# Looking through films with (001) faces for a target ionisation energy

You wanted to know which of the 11 films with (001) faces has an ionisation energy of 6.896 eV, within 0.100 eV. Since the ionisation energy has to be calculated for one candidate at a time, I ran them one after another with RPBE in SIESTA. Before these calculations, the structures were relaxed with PBE. The table below lists the band gap of each candidate, taken from earlier calculations.

| candidate | crystal structure | film | band gap (eV) |
|---|---|---|---|
| Ag2CO3(001) | P2_1/m | 10.0 Å | 1.2 |
| Ag2Te(001) | P2_1/c | 7.7 Å | 0.6 |
| MoPbO4(001) | I4_1/a | 9.2 Å | 2.7 |
| HfSiO4(001) | I4_1/a | 7.9 Å | 4.6 |
| CaSe(001) | rock salt | 8.9 Å | 2.5 |
| ScAlO3(001) | C2/m | 12.8 Å | 3.8 |
| ScTaO4(001) | P2/c | 10.3 Å | 3.3 |
| Sc2AlN3(001) | I4/mmm | 19.6 Å | 0.2 |
| MgTi2O5(001) | Cmcm | 5.1 Å | 2.7 |
| SrZrO3(001) | Pnma | 8.7 Å | 3.5 |
| HfO2(001) | P2_1/c | 10.5 Å | 4.4 |

In earlier results for films with (001) faces, the ones with a larger band gap mostly have a higher ionisation energy too, so I picked candidates with that in mind. The first candidate was Ag2CO3(001), with an ionisation energy of 5.830 eV. This was too low, which called for a larger band gap. I chose CaSe(001) at 2.5 eV, and the result was 4.567 eV. Contrary to the rule of thumb, CaSe(001) took the value further from the target, which shows that the band gap does not decide everything. The search went on nonetheless. Being too low, the result pointed to a crystal with a larger band gap. That was HfSiO4(001), at 4.6 eV, with a result of 7.190 eV. On a straight line through the previous two points the target falls at a band gap of about 4.4 eV. Taking the nearest candidate left, HfO2(001) (4.4 eV), gave 6.883 eV. That matches 6.896 eV, so this crystal is the one the search was after.